Working out the pressure needed for a given minimum direct gap in GaInO3 (C2/m)

The question was at which pressure the minimum direct gap of GaInO3 (C2/m) would reach 3.59 eV, within 0.02 eV, and we answered it with HSE06@PBE calculations in GPAW. The geometries came from an earlier relaxation with r2SCAN. Only the settings 0, 4, 8 and 16 GPa are admissible for the calculations.

We started at 0 GPa and got 3.10 eV. That first run, at the outermost setting, gave a value that was too low. Nothing lay past it, so we went the other way to 4 GPa, and the result was 3.24 eV.

Going by a straight line through the two latest results, the target sat at roughly 14.0 GPa. The closest setting on offer was 16 GPa, which came out at 3.58 eV. This was close enough to 3.59 eV, so no further runs were needed.